Which of 15 crystals that contain yttrium has an elastic constant C13 of 56 GPa, within 3 GPa? We calculate the elastic constant C13 for one candidate at a time, with PET-OMat-S in UPET 0.3.1. From earlier calculations we already know the mean nearest-neighbour distance for each candidate:

```
candidate	mean nearest-neighbour distance (Å)
YNbN2 (P6_3/mmc)	2.2902
NaYNi4Si2 (P-6m2)	2.4567
Y2ZnP2Br2 (R3m)	2.5750
YTiGa (P4/nmm)	2.8568
YClO (P4/nmm)	2.5329
YSi2 (P6/mmm)	2.6087
YScN2 (P4/mmm)	2.3594
YCd4SbO4 (P4/mmm)	2.3492
YFeNiSi2 (I-4m2)	2.4333
YGa2 (P6/mmm)	2.6853
TbYGa4 (P6/mmm)	2.6872
YAl8Co4 (I4/mmm)	2.5567
YAl2GaN4 (P3m1)	1.9624
YScPb (I4/mmm)	3.1447
RbYBr2Cl2 (R3m)	2.8999
```

Earlier results for crystals that contain yttrium show that those with a larger mean nearest-neighbour distance mostly have a lower elastic constant C13. We use this to guide the choice. Candidate one is YScN2, and its elastic constant C13 is 87 GPa. Since the value is too high, the next candidate has a larger mean nearest-neighbour distance: YSi2 with 2.6087 Å, giving 57 GPa. That is close enough to the target of 56 GPa, so this crystal is the answer.